## Searching among crystals of the NiAs type for a given formation energy

Among 9 crystals of the NiAs type, we seek one whose formation energy is -0.274 eV/atom, to within 0.050 eV/atom. Each candidate is calculated in turn with PW91, using GPAW. The table below lists the volume per atom of the candidates, as obtained in earlier calculations.

| candidate | volume per atom (Å³) |
|---|---|
| ZnSe | 19.398 |
| YTe | 29.513 |
| GaSe | 21.443 |
| GaN | 10.065 |
| NiSb | 17.590 |
| AlCu | 15.574 |
| CuSn | 19.358 |
| LuTe | 27.586 |
| ScTe | 25.597 |

For crystals of the NiAs type, earlier results indicate that the formation energy is mostly lower where the volume per atom is larger. The choice of candidate is guided accordingly.

The first calculation, for YTe, yields a formation energy of -1.369 eV/atom.

Since the value is too low, the next candidate should have a smaller volume per atom. We choose AlCu (15.574 Å³), which gives -0.065 eV/atom.

Assuming a straight-line relation between the last two results, we arrive at a volume per atom of about 17.808 Å³. Taking NiSb, at 17.590 Å³ the nearest remaining, we find -0.266 eV/atom.

This meets the requirement, and the search is complete after three runs.